The question is which of 10 crystals that contain caesium has a maximum zone-centre phonon frequency without LO shift of 330.62 cm⁻¹, within 20.00 cm⁻¹. I calculate the maximum zone-centre phonon frequency without LO shift with PET-MAD-S 1.6 in UPET, one candidate at a time.

I start from the mean atomic mass, which is available for all candidates:

```
candidate,structure,mean atomic mass (u)
Cs3Na2Cl5,P4/mmm,62.2
Cs4SnPBr3,P-6m2,102.3
Cs2RbBiH6,Fm-3m,56.6
Cs2HgGeBr6,P4/mmm,101.8
Cs2AuSbI6,P4/mmm,134.6
CsGeI2F,P4/mmm,95.7
Cs2AgAsCl6,Fm-3m,66.1
Cs3RbBr4,Im-3m,100.5
CsKHfF6,P3m1,51.6
Cs2AgPdF6,Fm-3m,59.4
```

Earlier results for crystals that contain caesium show that those with a higher mean atomic mass mostly have a lower maximum zone-centre phonon frequency without LO shift. This relation guides the choice among the candidates.

I began with Cs2RbBiH6. Its maximum zone-centre phonon frequency without LO shift comes out as 1223.21 cm⁻¹. That is too high, so the next candidate should have a higher mean atomic mass. I chose Cs2AuSbI6, whose mean atomic mass is 134.6 u. It gives 122.24 cm⁻¹. That is too low, so the next candidate should have a lower mean atomic mass. I chose Cs4SnPBr3, whose mean atomic mass is 102.3 u. It gives 336.15 cm⁻¹. That matches the target of 330.62 cm⁻¹, and the search ends after three runs.